Using PET-OMat-S in UPET, we look for the strain along [100] under uniaxial stress at which the mean nearest-neighbour distance of Al2Ga3InAs4P2 (P1) comes to 2.4441 Å, with a tolerance of 0.0007 Å. The calculations are possible at -2, -1, 0, +1 and +2 % and at no other setting.

We start at 0 % and obtain 2.4387 Å. So far the result is too low. We know that stretching a crystal usually moves its atoms apart. This points to +2 %, which yields 2.4457 Å.

The runs at 0 % and +2 % fall on opposite sides of the target. We try +1 % in between and get 2.4421 Å. Settings +1 % and +2 % sit next to each other, and their results enclose 2.4441 Å. Neither one is close enough, so the search ends without a match. The nearest result comes from +2 % (2.4457 Å). Interpolating linearly between them gives about +1.6 %.